This search covers 10 crystals of space group Pmn2_1 that contain tellurium, and the aim is a formation energy of -0.179 eV/atom within 0.008 eV/atom. Candidates are calculated one by one with PBE+D3(BJ) in GPAW.

Each candidate's mean nearest-neighbour distance, known from earlier calculations, appears in the following table.

| candidate | mean nearest-neighbour distance (Å) |
|---|---|
| NbWTe4 | 2.7516 |
| WMoTe4 | 2.7313 |
| BiSbTe4 | 3.0488 |
| NbBiTe4 | 2.8204 |
| NbSbTe4 | 2.8699 |
| WMoTe2Se2 | 2.6104 |
| NbBiTe3Se | 2.7533 |
| VBiTe4 | 2.7507 |
| TaBiTe4 | 2.8233 |
| TiMoTe4 | 2.7258 |

In earlier results for crystals of space group Pmn2_1 that contain tellurium, the formation energy is mostly higher where the mean nearest-neighbour distance is larger. This is used to choose the next candidate.

First in line is NbSbTe4, whose formation energy is -0.143 eV/atom.

Since the result is above the target, the next candidate has a smaller mean nearest-neighbour distance. The choice is TaBiTe4 (2.8233 Å), which gives -0.158 eV/atom.

According to a straight line through the last two points, a mean nearest-neighbour distance of about 2.7581 Å should meet the target. The closest remaining choice, NbBiTe3Se at 2.7533 Å, gives -0.246 eV/atom.

Linear estimation from the last two results suggests a mean nearest-neighbour distance of about 2.8066 Å. With 2.8204 Å, NbBiTe4 is the nearest candidate left. It yields -0.183 eV/atom.

This crystal is the one the search was looking for, found after four runs.